# Matching a set band gap within a group of crystals that contain scandium

The search looks among 12 crystals that contain scandium for one with a band gap of 1.404 eV, within 0.060 eV. Each candidate is calculated in turn with WC in FLEUR MaX-R8.1. Structure relaxation was done earlier, with PBEsol.

The mean atomic mass of each candidate is already known. It is listed below.

```
candidate         mean atomic mass (u)
Sc2InN3 (Immm)                   41.13
YSc3In2N6 (C2/m)                 44.79
PrScZnAg (P4mm)                  89.78
ScSe (rock salt)                 61.96
LaSc3P4 (Pm-3m)                  49.71
Sc2Al3GaN6 (Cm)                  27.05
YSc3InN5 (R3m)                   40.86
Sc2AlInN4 (Cm)                   35.97
Sc2InN3 (Pmmm)                   41.13
YSc6N7 (R-3m)                    32.62
Sc3InN4 (Cmmm)                   38.21
ScGaN2 (P-4m2)                   35.67
```

For crystals that contain scandium, earlier results link a higher mean atomic mass with a smaller band gap in most cases. The choice of the next candidate followed this rule. The search starts with Sc2InN3 (Immm). The result is 1.087 eV. The result is below the target. So the next candidate has a lower mean atomic mass: YSc6N7, at 32.62 u. It gives 0.000 eV. YSc6N7 does not follow the rule of thumb. Its result lies further from the target. Other factors besides the mean atomic mass play a part. The search continues. Since the result falls short of the target, Sc2Al3GaN6 follows, with a lower mean atomic mass of 27.05 u, and yields 1.429 eV. This crystal is therefore the one sought.